Using PBE in VASP 6.6.1, I compute the electronic permittivity of one candidate after another among 11 crystals of three elements until one is at 7.6 to within 0.2. The structures are not relaxed at this level. I took them from a PBEsol relaxation done beforehand. Here is the minimum direct gap of each candidate, as known from earlier work:

```json
[
  {"candidate": "TaCu3Te4", "structure": "P-43m", "minimum direct gap (eV)": 1.560},
  {"candidate": "Ca2NCl", "structure": "R-3m", "minimum direct gap (eV)": 2.319},
  {"candidate": "MgSiN2", "structure": "R-3m", "minimum direct gap (eV)": 5.197},
  {"candidate": "Li2SnN2", "structure": "P-3m1", "minimum direct gap (eV)": 2.304},
  {"candidate": "PbClF", "structure": "P4/nmm", "minimum direct gap (eV)": 3.495},
  {"candidate": "SiSnC2", "structure": "P3m1", "minimum direct gap (eV)": 2.296},
  {"candidate": "MgGeO3", "structure": "C2/m", "minimum direct gap (eV)": 2.803},
  {"candidate": "AlBN2", "structure": "C2", "minimum direct gap (eV)": 2.647},
  {"candidate": "TaCu3S4", "structure": "P-43m", "minimum direct gap (eV)": 2.348},
  {"candidate": "BaSrF4", "structure": "P4/nmm", "minimum direct gap (eV)": 6.936},
  {"candidate": "Si3SnC4", "structure": "P3m1", "minimum direct gap (eV)": 2.589}
]
```

Earlier results for crystals of three elements show that those with a larger minimum direct gap mostly have a lower electronic permittivity. I use this to choose the next candidate.

The first candidate is AlBN2, and its electronic permittivity comes out as 4.9.

The result is below the target, so I picked TaCu3Te4, with a smaller minimum direct gap of 1.560 eV. Result: 10.0.

The linear estimate from the last two results is a minimum direct gap of about 2.072 eV. The closest remaining candidate is SiSnC2, at 2.296 eV, which gives 8.1.

A straight line through the last two results puts the target at a minimum direct gap of about 2.490 eV. Among those left, Si3SnC4 comes nearest (2.589 eV), and it gives 7.7.

Good enough: this crystal meets the target, and it took four runs.